Aim: find the thickness of a film with (110) faces at which the minimum direct gap of HgS (zinc blende) reaches 0.80 eV, within 0.02 eV. Calculations with PBEsol in Quantum ESPRESSO answer this. Calculations can be done at 6.2, 8.3, 10.4 and 12.5 Å and at no other setting.

At 8.3 Å, the first run gives 0.67 eV. Too low. With one run, the way to go is unclear. The second run, at 12.5 Å, gives 0.38 eV. Wrong direction. Next run on the other side, at 6.2 Å: 0.81 eV. This matches 0.80 eV within the tolerance. The search stops after three runs.